### Progress report: searching crystals that contain magnesium for a chosen elastic constant C44

This search covers 12 crystals that contain magnesium. The aim is an elastic constant C44 of 72.54 GPa, with a tolerance of 3.00 GPa, and the elastic constant C44 is computed with PET-OMat-S in UPET for one candidate at a time.

For each candidate, the volume per atom is known from previous calculations, as listed below.

```
candidate,volume per atom (Å³)
MgNi2Sn (Heusler),14.65
MgFeCuMo (P4mm),14.39
Mg4VN4 (P-43m),12.42
Mg2FeNi4RhC2 (I4/mmm),11.40
MgCuAsBr (P4/mmm),20.13
MgCu2SiS4 (I-42m),18.93
MgZnCd2S4 (I-4),23.77
Mg4SiSn3P8 (P3m1),24.67
Mg2ZnTe2S (P3m1),29.28
Mg3CdTe3Se (P4/mmm),26.02
Mg2ReB6 (P6/mmm),9.19
Na2MgMn3O8 (R-3m),11.40
```

We let earlier results guide the search. For crystals that contain magnesium, those with a larger volume per atom have mostly shown a lower elastic constant C44.

The first candidate is Mg4SiSn3P8, and its elastic constant C44 comes out as 20.55 GPa. Since the value is too low, we picked Mg4VN4, which has a smaller volume per atom of 12.42 Å³. The result is 70.28 GPa. This is within the tolerance, so this crystal is the one sought.